## Finding the share of Te replaced by S that gives ZnTe (zinc blende) the wanted volume per atom

For ZnTe (zinc blende), I look for the share of Te replaced by S that brings the volume per atom to 26.557 Å³, with a tolerance of 0.500 Å³. Each run is a WC calculation in SIESTA. The settings at which I am able to carry out runs are 0, 25, 50, 75 and 100 %.

I begin at 50 %, which gives 23.916 Å³.

That is too low, and a single run does not tell me which way to go, so I make a second run at 25 %. It gives 26.275 Å³.

That meets the target: at 25 % the value is 26.275 Å³.